Goal: a maximum zone-centre phonon frequency without LO shift of 429.1 cm⁻¹ for WS2 (R3m), within 0.4 cm⁻¹, set by biaxial strain in the (10-10) plane. All runs are PBE+D3(BJ) calculations in the unnamed code. Only the following settings are available for runs: -2, -1, 0, +1 and +2 %.

A first calculation at 0 % yields 431.3 cm⁻¹. The value is above target. To find the direction, the next run is at −2 %: 436.0 cm⁻¹.

From a straight line through the last two points, the target lies near +0.9 %. At +1 %, the nearest setting, the result is 429.1 cm⁻¹. The result lies within the tolerance, and no further runs are needed.